# How I found the biaxial strain in the (001) plane for a chosen minimum direct gap in ZnSn7O8 (Pmm2)

At what biaxial strain in the (001) plane does ZnSn7O8 (Pmm2) reach a minimum direct gap of 1.40 eV, within 0.01 eV? I worked it out with PBE+D3(BJ) calculations in VASP 6.6.1. Keep in mind that I can only compute at -1.5, -1, -0.5 and 0 %.

I started at -1 % and got 1.32 eV. That falls short of the target. With only one run the direction is unknown, so I checked -0.5 %, which gives 1.36 eV.

From a linear estimate on the last two runs, the target should be at about 0.00 %. I went with 0 %, the nearest option, and it gives 1.40 eV. This is close enough to 1.40 eV, so no further runs were needed.

Here are all the runs I just described, in the order I made them:

| strain (%) | minimum direct gap (eV) |
|---|---|
| -1 | 1.32 |
| -0.5 | 1.36 |
| 0 | 1.40 |